**Finding the pressure that gives Ge2Se6C (C222) the wanted lattice parameter c**

The goal is a lattice parameter c of 7.0303 Å, within 0.0020 Å, for Ge2Se6C (C222). The setting to adjust is the pressure, and each run uses LDA in SIESTA 5.4.2. Keep in mind that calculations are possible at 0, 1.5, 3 and 4.5 GPa only.

We start at 0 GPa and obtain 7.0823 Å.

So far the result is too high, and it is known that pressure usually shortens the lattice parameters. The search therefore continues with 1.5 GPa and obtains 7.0551 Å.

Taking a straight line through the last two points, the target falls at about 2.9 GPa. Running at the nearest setting, 3 GPa, gives 7.0370 Å.

Since the last step did not go far enough, we continue to 4.5 GPa and get 7.0254 Å.

Since 7.0303 Å lies between the results for the adjacent settings 3 GPa and 4.5 GPa, and neither is within the tolerance, no available setting fits. The best we can report is 4.5 GPa, giving 7.0254 Å. Linear interpolation between the two suggests about 3.9 GPa.